Problem: at which strain along [001] under uniaxial stress does the mean nearest-neighbour distance of MnNiSb (half-Heusler) reach 2.562 Å, within 0.001 Å? We answer this with PBE calculations in VASP. Calculations are available only at the following settings: -1.2, 0, +1.2 and +2.4 %.

We begin at -1.2 % and obtain 2.555 Å. Recall that stretching a crystal usually moves its atoms apart. The value so far being too low, the next run takes 0 %, and the result is 2.559 Å.

A straight line through the last two runs reaches the target at about +0.9 %. The nearest available setting is +1.2 %, which gives 2.562 Å. Here the result meets the target within the tolerance, and the search is complete after three runs.